Tuning the density of CdCN2 (R-3m) by share of Cd replaced by Hg

To find the share of Cd replaced by Hg at which CdCN2 (R-3m) had a density of 5.62 g/cm³, within 0.10 g/cm³, a series of PBEsol calculations was run in VASP. Runs were possible at 0, 33.3, 66.7 and 100 % and at no intermediate or further settings.

The first value obtained, at 66.7 %, was 6.42 g/cm³.

Too high a value had been obtained, and with only one run the direction was unclear. At 100 %, the second run gave 7.17 g/cm³.

A straight line through the last two runs reached the target at about 31 %. The nearest available setting was 33.3 %, which gave 5.64 g/cm³.

Since this fell within the tolerance, the search stopped after three runs.